We want to know at what biaxial strain in the (001) plane the mean nearest-neighbour distance of Fe2Ni3Pd3 (Pm) comes to 2.5316 Å, give or take 0.0020 Å. To find out, we run EAM in LAMMPS. You can pick from -1.5, -0.75, 0, +0.75 and +1.5 %, and no other settings are possible for the runs.

At 0 %, our first calculation gives 2.5564 Å. We know that stretching a crystal usually moves its atoms apart. With the current value too high, that points towards -0.75 %, and the run there gives 2.5319 Å. That is close enough to 2.5316 Å, and the search ends after two runs.